Here the candidates are 11 crystals that contain indium, and the target is a minimum direct gap of 1.213 eV within 0.040 eV. We compute it with PBE in VASP 6.6.1 for one crystal at a time. The crystal structures had been relaxed with PBEsol before these calculations. Below is the mean atomic mass of each candidate, known before the search starts.

| candidate | mean atomic mass (u) |
|---|---|
| Al3GaIn2P6 (P-4m2) | 47.2 |
| GaInO3 (R-3) | 46.5 |
| Ga3In2P5 (R3m) | 59.4 |
| Sc2InN3 (P-3m1) | 41.1 |
| VInC2 (R3m) | 47.4 |
| InHO2 (Pmn2_1) | 37.0 |
| In2Se3 (P6_1) | 93.3 |
| Sc2GaInO6 (P-6m2) | 37.0 |
| ScGaInN3 (Cm) | 45.3 |
| ScAlInN3 (Imm2) | 38.1 |
| Al3InN4 (P3m1) | 31.5 |

Earlier results for crystals that contain indium show that those with a higher mean atomic mass mostly have a smaller minimum direct gap. We use this to decide which candidate to try next. Our first candidate, ScAlInN3, gives 2.090 eV. The value exceeds the target. Next is Ga3In2P5, with a higher mean atomic mass, namely 59.4 u. The calculation gives 0.873 eV. Drawing a straight line through the last two results, we expect the target at a mean atomic mass of roughly 53.4 u. We take VInC2 (47.4 u) and obtain 1.204 eV. This is the crystal that meets the target of 1.213 eV, so the search is complete.